# Search among crystals of two elements for a target volume per atom

Runs with BLYP+D3 in VASP 6.6.1 are used to find a crystal with a volume per atom of 10.1 Å³, within 1.0 Å³. There are 13 crystals of two elements to choose from, and they are calculated one at a time.

For every candidate, the mean atomic mass is already known. It is given in the table below.

```
candidate	mean atomic mass (u)
TiO2 (I4_1/amd)	27
LiF (rock salt)	13
Cu2O (Pn-3m)	48
CdTe (zinc blende)	120
BeTe (zinc blende)	68
FeI2 (CdI2 type)	103
Li2Se (antifluorite)	31
ScF3 (ReO3 type)	25
SiC (P6_3mc)	20
LaTe (rock salt)	133
GaAs (zinc blende)	72
InTe (rock salt)	121
Re2C (P6_3/mmc)	128
```

Within crystals of two elements, the volume per atom is mostly larger where the mean atomic mass is higher. This rule from earlier results directs the search.

The search starts with LaTe. The result is 34.8 Å³. The result is too high. So the search turns to a lower mean atomic mass. The choice is SiC, at 20 u. Its result is 10.6 Å³. This value is close enough to the target. No further crystal is checked.